Which of 11 crystals of three elements has a minimum direct gap of 3.68 eV, to within 0.10 eV? We calculate the minimum direct gap for one candidate at a time, using AM05 in SIESTA 5.4.2.

The mean nearest-neighbour distance of every candidate is already known from earlier calculations, and the values are collected in the following table.

| candidate | structure | mean nearest-neighbour distance (Å) |
|---|---|---|
| NaPF6 | Fm-3m | 1.718 |
| MgZnO2 | P4/mmm | 2.125 |
| LaAlO3 | Imma | 2.019 |
| TlCu2Br3 | Cmcm | 2.627 |
| SiGeO4 | Cmmm | 1.816 |
| YGaP2 | P-4m2 | 2.490 |
| GaIn3P4 | P-43m | 2.460 |
| SrSnO3 | I4/mcm | 2.177 |
| AlGa5N6 | P3m1 | 1.938 |
| HgZnTe2 | P6_3mc | 2.707 |
| Zn5CdO6 | Cm | 1.983 |

For crystals of three elements, earlier results indicate that mean nearest-neighbour distance and minimum direct gap mostly run against each other. A larger mean nearest-neighbour distance tends to mean a smaller value of minimum direct gap, and we let this steer the search.

For HgZnTe2, our first candidate, the result is 0.17 eV. This is too low, so we turn to a crystal with a smaller mean nearest-neighbour distance: SrSnO3, whose mean nearest-neighbour distance is 2.177 Å. It gives 1.54 eV. That falls short, so we pick a candidate with a smaller mean nearest-neighbour distance, namely NaPF6 (1.718 Å), which yields 7.17 eV. From a linear estimate through the last two results, the target should lie at a mean nearest-neighbour distance near 2.003 Å. Of the candidates still open, LaAlO3 at 2.019 Å is nearest. It gives 3.72 eV. This crystal is therefore the one we were looking for.